### Picking a crystal by electronic permittivity among crystals that contain lithium

I wanted one of 11 crystals that contain lithium with an electronic permittivity of 2.02, within 0.10. The candidates were calculated one by one with PBEsol in VASP 6.6.1.

For each candidate, the band gap is already available from earlier calculations:

```
candidate	band gap (eV)
LiH2BrO (Cmcm)	4.5
Li4SeS (R-3m)	2.8
NaLiZrMoO6 (R3)	2.4
LiAsF6 (R-3)	5.3
Li2Be2SbAs (P-6m2)	0.8
LiGaO2 (Pna2_1)	3.3
LiAlF4 (Cmmm)	7.5
NaSrLiGeS4 (I-4)	2.4
Sr6Li2SbAsO12 (R-3)	3.1
Li2TaPO6 (R3)	3.7
Li2HSCl (Imma)	3.7
```

What helps here is that, in earlier results for crystals that contain lithium, a larger band gap has mostly come with a lower electronic permittivity. So the band gap can guide which one to check. LiH2BrO comes first, at 3.06. Since the result is above the target, I picked a crystal with a larger band gap, LiAsF6 with 5.3 eV, and got 2.06. So the answer is LiAsF6, with 2.06 (2.02 wanted), found after two runs.